Our aim is to find the biaxial strain in the (0001) plane at which Sn3TeSe5 (R3) has a density of 5.994 g/cm³, within 0.009 g/cm³. To this end we carry out a series of r2SCAN+rVV10+SOC calculations in the unnamed code. The only settings at which we can run the calculation are -1.5, -0.75, 0, +0.75 and +1.5 %.

The search opens with a run at 0 %, which gives 5.899 g/cm³. To correct a value that is too low, we use the fact that stretching a crystal usually lowers its density. It points to −1.5 % as the next setting, for which we find 5.995 g/cm³. This meets the target of 5.994 g/cm³ within the tolerance, which brings the search to an end. Between the runs, interpolation puts the point of exactly 5.994 g/cm³ near −1.484 %.